Using PBE+D3(BJ) in the unnamed code, we vary the biaxial strain in the (0001) plane for VWS4 (P-6m2) until its in-plane stress comes to 2.829 GPa, within 0.300 GPa. Keep in mind that runs can be done only at -1, -0.5, +0.5 and +1 %.

Starting at −1 %, we get −2.617 GPa. Because more stretching needs more tensile stress, a value that is too low calls for −0.5 % next. This run gives −1.239 GPa.

A straight line through the last two runs reaches the target at about +0.98 %. The nearest available setting is +1 %, which gives 2.688 GPa. This is within the tolerance, so the search ends here.